### Memo: which of the crystals of space group P-3m1 meets the wanted maximum zone-centre phonon frequency without LO shift

The question is which of 15 crystals of space group P-3m1 has a maximum zone-centre phonon frequency without LO shift of 132.7 cm⁻¹, within 20.0 cm⁻¹. I calculate the maximum zone-centre phonon frequency without LO shift with PET-MAD-S 1.6 in UPET, one candidate at a time. Earlier calculations give the bulk modulus for each candidate, as follows.

| candidate | bulk modulus (GPa) |
|---|---|
| Ba3TiSn2O9 | 159.8 |
| NbAl5 | 98.6 |
| ZnSn2Te3 | 43.3 |
| TiNb2C3 | 240.1 |
| Cd2PbSe2S | 62.8 |
| K2AgI3 | 17.2 |
| Lu2ScAl9 | 76.2 |
| BaCaGa4P4 | 62.0 |
| Cu9Au2Pt | 137.6 |
| ZnPtSn2 | 73.6 |
| TaNbN2 | 261.2 |
| AlCu2Ag | 113.1 |
| YIn2N3 | 167.2 |
| CdAg2Au | 90.3 |
| Nb4CN3 | 267.1 |

Earlier results for crystals of space group P-3m1 show that those with a higher bulk modulus mostly have a higher maximum zone-centre phonon frequency without LO shift. I used this to guide the choice. For Cd2PbSe2S, the first candidate, I get 221.6 cm⁻¹. The value lies above the target, which points to a lower bulk modulus. The next candidate is K2AgI3, with 17.2 GPa, and it yields 146.2 cm⁻¹. That is within tolerance of the target, so this is the crystal the search was for.